Searching crystals that contain lutetium for a target band gap

This search looks for a band gap of 2.656 eV, within 0.200 eV, among 14 crystals that contain lutetium. Each candidate is calculated in turn with PBEsol in SIESTA.

The table gives the formation energy of the candidates, taken from earlier calculations.

```json
[
  {"candidate": "Lu2ScGaS6 (P-6m2)", "formation energy (eV/atom)": -1.61},
  {"candidate": "LiLuO2 (I4_1/amd)", "formation energy (eV/atom)": -3.16},
  {"candidate": "LuYO3 (P2_1/m)", "formation energy (eV/atom)": -3.70},
  {"candidate": "BaLu2Ti (P-6m2)", "formation energy (eV/atom)": 0.30},
  {"candidate": "LuScSi2O7 (C2)", "formation energy (eV/atom)": -3.28},
  {"candidate": "Ba2LuCu3O7 (Pmmm)", "formation energy (eV/atom)": -1.98},
  {"candidate": "LuAlO3 (Imma)", "formation energy (eV/atom)": -3.40},
  {"candidate": "Lu2Pd2Si (P4/mbm)", "formation energy (eV/atom)": -0.80},
  {"candidate": "Lu2MgGa (Heusler)", "formation energy (eV/atom)": -0.31},
  {"candidate": "LuInAu2 (Heusler)", "formation energy (eV/atom)": -0.71},
  {"candidate": "LuAl2BiO6 (P4/mmm)", "formation energy (eV/atom)": -2.69},
  {"candidate": "Lu3GaO6 (Cm)", "formation energy (eV/atom)": -3.20},
  {"candidate": "Lu2MgIn (Heusler)", "formation energy (eV/atom)": -0.28},
  {"candidate": "Lu2O3 (P-3m1)", "formation energy (eV/atom)": -3.66}
]
```

In earlier results for crystals that contain lutetium, a higher formation energy usually accompanies a smaller band gap. Candidates are chosen with this in mind. We compute Lu2O3 first and obtain 3.773 eV. Since the value is above the target, we try LiLuO2, with a higher formation energy of -3.16 eV/atom. This gives 3.964 eV. LiLuO2 does not follow the trend. Its result moves away from the target, so the formation energy is not the sole guide. The search goes on. Since the value is above the target, we try Ba2LuCu3O7, with a higher formation energy of -1.98 eV/atom. This gives 0.000 eV. A straight line through the last two results puts the target at a formation energy of about -2.77 eV/atom. Among the remaining candidates, LuAl2BiO6 comes nearest, at -2.69 eV/atom. It gives 2.675 eV. The target, 2.656 eV, is thus met by this crystal. In total the search took four runs.